The question is which of 11 crystals that contain oxygen has a density of 7.416 g/cm³, within 0.200 g/cm³. It is answered by calculating the density of the candidates one by one, with PET-OMAD-S in UPET. The mean atomic mass of each candidate is already known and is listed in the following table.

```
candidate               mean atomic mass (u)
MgWH2O5 (P-1)                             32
Ba2PbO4 (I4/mmm)                          78
Mg4SiGeO8 (P3m1)                          23
KBrO3 (R3m)                               33
Na2MgGeO4 (C2/m)                          26
CO2 (Fd-3m)                               15
KNbO3 (R3m)                               36
InWO2 (R-3m)                              83
BaSr3Ca2Mo2O12 (P-4m2)                    43
TiNbO4 (Imm2)                             34
InCuO2 (P3m1)                             53
```

Among crystals that contain oxygen, a higher mean atomic mass has mostly been found together with a higher density in earlier results. The search is guided by this rule. A value of 4.645 g/cm³ is obtained for KNbO3, the first candidate. The value is too low. The next candidate is therefore InCuO2, whose mean atomic mass of 53 u is higher, and 6.420 g/cm³ is found for it. The result lies below the target. For this reason Ba2PbO4 is taken next, as its mean atomic mass is higher (78 u). A value of 7.338 g/cm³ is obtained. Since the result is close enough to the target, 7.416 g/cm³, this crystal is taken as the answer.